Using the unnamed code with PBEsol, I determine at which pressure the lattice parameter b of Ta2Nb3As5 (C2/m) is 3.3426 Å, to within 0.0020 Å. I can run the calculations only at the following settings: 0, 3, 6 and 9 GPa.

I begin with a run at 0 GPa and obtain 3.3721 Å.
So far the value is too high. It is known that pressure usually shortens the lattice parameters. I therefore choose 6 GPa as the next setting and obtain 3.3439 Å.
That meets the target of 3.3426 Å within the tolerance, and the search ends after two runs.